## Searching crystals that contain nitrogen for a wanted density

I want to find which of 9 crystals that contain nitrogen has a density of 6.522 g/cm³, within 0.200 g/cm³. I calculate the density one candidate at a time with SevenNet-0 in SevenNet. The candidates and their mean atomic masses, which are already known:

| candidate | structure | mean atomic mass (u) |
|---|---|---|
| ZrNF | P-43m | 41 |
| TaNbN2 | P-62m | 75 |
| Nb4CrN5 | I4/mmm | 49 |
| TiMo2CN2 | P-6m2 | 47 |
| Sc2AlIn2N5 | Imm2 | 42 |
| Nb6C5N | P-31m | 53 |
| ZrHfN2 | P-6m2 | 74 |
| Al2GaBAs3N | Amm2 | 47 |
| Li3IrN | Pm-3m | 45 |

I rely on a trend seen in earlier results for crystals that contain nitrogen: those with a higher mean atomic mass mostly have a higher density.

My first calculation is for ZrHfN2. The result is 10.312 g/cm³.

To bring the value down I go to a lower mean atomic mass: Nb6C5N at 53 u gives 7.697 g/cm³.

Going by a straight line through the last two results, the target lies near a mean atomic mass of 44 u. The closest remaining candidate is Li3IrN, at 45 u, which gives 6.529 g/cm³.

The result is close enough to 6.522 g/cm³, which makes this the crystal I was after.